Suppose we need a crystal with a minimum direct gap of 5.896 eV, within 0.200 eV, and we have 15 crystals that contain silicon to choose from. The minimum direct gap is calculated with HSE06@PBE in GPAW 26.7.0, one candidate at a time. Before these calculations, the crystal structures had already been relaxed with a different method, PBE.

The following table lists the candidates together with their mean atomic mass, which is already known.

| candidate | structure | mean atomic mass (u) |
|---|---|---|
| SiPSe3 | P2_1/c | 59 |
| HfSi3O8 | C2/m | 33 |
| ZrSiGe2O8 | P-1 | 33 |
| Cd2SiGeO6 | R3 | 42 |
| Si4Sn | Cm | 46 |
| Si4PbC5 | P3m1 | 38 |
| SiGeO4 | Ima2 | 27 |
| SnSiO4 | I4_1/a | 35 |
| Si3SnO8 | Fmm2 | 28 |
| Si2CN4 | Aea2 | 18 |
| Si5SnC6 | P31m | 28 |
| ZrSiO4 | Pmmm | 31 |
| ZnSiO3 | C2/m | 28 |
| Zr2SiGeO8 | I-4 | 34 |
| SiO2 | P4_32_12 | 20 |

For crystals that contain silicon, earlier results suggest that a higher mean atomic mass usually goes together with a smaller minimum direct gap. This gives us a useful hint about which candidate to try next.

A first calculation for SiPSe3 gives 2.127 eV.

This is too low, so we next try a crystal with a lower mean atomic mass: Si4PbC5, whose mean atomic mass is 38 u. It gives 1.807 eV.

For Si4PbC5 the rule of thumb fails, since the value moved away from the target. We keep in mind that the mean atomic mass is not all that counts and continue. To bring the value up toward the target, we pick a crystal with a lower mean atomic mass, namely Si2CN4 with 18 u. It yields 5.810 eV.

With this result we have found the crystal we were after, and no further calculations are needed. In total, the search for 5.896 eV took three runs.